**Finding a crystal with a set volume per atom among crystals that contain gallium**

Using MS-B86bl in VASP, we calculate the volume per atom of 15 crystals that contain gallium one by one until a value of 22.308 Å³, within 0.300 Å³, turns up.

The mean atomic masses of all candidates are available beforehand and listed here:

| candidate | mean atomic mass (u) |
|---|---|
| Ga4As3N (P-43m) | 64.71 |
| GaIn3As4 (Pm-3m) | 89.23 |
| GaInAs2 (P4/mmm) | 83.60 |
| Ga3In4BSb8 (P3m1) | 103.33 |
| GaN (zinc blende) | 41.87 |
| GaS (rock salt) | 50.89 |
| Ga6SbP5 (P3m1) | 57.91 |
| Ga2InAsP2 (I-4m2) | 65.19 |
| GaP (NiAs type) | 50.35 |
| GaAs (zinc blende) | 72.32 |
| GaCuS2 (I-42d) | 49.35 |
| Ga2Cu2SeS3 (C2) | 55.21 |
| GaAs (rock salt) | 72.32 |
| GaCuSe2 (I-42d) | 72.80 |
| GaP (zinc blende) | 50.35 |

Earlier results for crystals that contain gallium point to a trend. A higher mean atomic mass mostly comes with a larger volume per atom, so we pick candidates accordingly.

Candidate one: GaAs (rock salt). Result: 18.722 Å³. That's too low, so next is a crystal with a higher mean atomic mass: GaIn3As4, at 89.23 u. It gives 22.190 Å³. That matches the target within the tolerance. This crystal is the one we were looking for.